### Searching crystals that contain aluminium for a wanted shear modulus

The goal here is to find, among 13 crystals that contain aluminium, one with a shear modulus of 153.91 GPa, within 4.00 GPa. Candidates were calculated one after another with PBEsol in VASP. For reference, here is the volume per atom of every candidate, taken from previous calculations.

```
candidate    structure  volume per atom (Å³)
Al4GaAs5           I-4                22.883
Al2CO              R3m                11.389
LiAl2Ru        Heusler                13.361
InAlSb2          P-4m2                31.833
Al2Ga2Sb3P          Pm                26.625
Al2O3             R-3c                 8.564
Al2In2SbP3          Pm                24.858
Al3RhRu2         P-3m1                13.134
Al2Ga3Sb4As       Imm2                27.585
AlRh2Mo         P4/mmm                13.703
AlGaIn2O4        P-3m1                12.205
Lu2MgAl        Heusler                22.436
Ba2AlSbO6        Fm-3m                12.549
```

Earlier results for crystals that contain aluminium show that those with a larger volume per atom mostly have a lower shear modulus. This guides the choice of the next candidate.

Starting with AlRh2Mo, the calculated shear modulus is 142.94 GPa.

Below the target, so the search turns to a smaller volume per atom. For AlGaIn2O4, with a volume per atom of 12.205 Å³, the result is 84.82 GPa.

Contrary to the rule of thumb, AlGaIn2O4 took the value further from the target. The volume per atom is evidently not the only factor, so the search carries on. Since the value is too low, the next candidate should have a smaller volume per atom. That is Al2O3, at 8.564 Å³, and it yields 154.43 GPa.

The search is finished: this is the crystal that was sought, found after three runs.